The aim is to find the biaxial strain in the (010) plane at which GaInO3 (C2/m) has a volume per atom of 13.73 Å³, to within 0.04 Å³. Calculations were performed with PET-OMat-S using UPET 0.3.1. The search is restricted to the computed settings, namely 0, +1.5, +3 and +4.5 %.

A first calculation at 0 % gives 12.86 Å³.

As stretching a crystal usually gives it more volume, and the value obtained so far was too low, the search continued with +3 %. The result was 13.42 Å³.

On a straight line through the last two results, the target lies at approximately +4.7 %. At +4.5 %, the closest available setting, the value is 13.71 Å³.

This is within the tolerance, and the search ends here.